## The share of Zr replaced by Nb at which ZrO2 (Pca2_1) reaches a target distance to the site's neighbours

To find the share of Zr replaced by Nb giving ZrO2 (Pca2_1) a distance to the site's neighbours of 2.114 Å (tolerance 0.002 Å), a series of PBEsol calculations was carried out in the unnamed code. Results can only be obtained for 0, 6.25, 12.5 and 25 %.

Starting at 25 %, the result is 2.106 Å. A value below the target from the first run, taken at an end of the range, leaves only one direction open. Next in that direction is 12.5 %, with a result of 2.108 Å.

Continuing in the same direction, the next run at 6.25 % gives 2.113 Å. This lies within the tolerance, so the search ends here.